Adjusting the thickness of a film with (10-10) faces to set the band gap of ZnTe (wurtzite)

For ZnTe (wurtzite), the aim was to find the thickness of a film with (10-10) faces at which the band gap came to 1.56 eV, to within 0.04 eV. This was done by calculations with WC, using GPAW. All structures used here had first been relaxed with PBE. Only the settings 3.8, 7.5, 11.3 and 15.1 Å were open to calculation.

The value obtained in the first run, at 7.5 Å, was 1.75 eV.

The value was too high. Since one run alone did not indicate the direction, a second one followed at 11.3 Å, giving 1.56 eV. It fell within the tolerance, so the search stopped at this point.